YN (rock salt): adjusting thickness of a film with (001) faces to reach a given band gap

The aim is to find the thickness of a film with (001) faces at which YN (rock salt) has a band gap of 0.249 eV to within 0.009 eV, using PW91 in Quantum ESPRESSO 7.5. The geometries used here come from an earlier relaxation with r2SCAN. We can carry out calculations at 7.4, 12.3, 17.2 and 22.1 Å, and at no other settings.

The first run, at 17.2 Å, gives 0.210 eV. The value lies below the target, so a second point at 22.1 Å was calculated to fix the direction. It gives 0.197 eV. That step went the wrong way, so we tried 7.4 Å, on the other side, which gives 0.370 eV. Since 7.4 Å and 17.2 Å bracket the target, the next run is at 12.3 Å, which gives 0.250 eV. This is close enough to 0.249 eV, and the search ends after four runs.